### How the density of Ag (diamond) depends on pressure

The target is a density of 6.62 g/cm³ for Ag (diamond), within 0.02 g/cm³. I varied the pressure and calculated each setting with PBEsol in the unnamed plane-wave code. I can only run it at -2, -1, 0, 0.3, 0.7, 1.5, 3, 5, 7.5 and 10 GPa.

The first run, at 0.3 GPa, gives 6.55 g/cm³. The current value is too low. The relevant fact here is that pressure raises the density. Following it, the next setting is 1.5 GPa. That run gives 6.73 g/cm³. Drawing a straight line through the last two points puts the target near 0.77 GPa. The nearest setting I can use is 0.7 GPa. It gives 6.61 g/cm³. That result meets the target within the tolerance. No further runs are needed.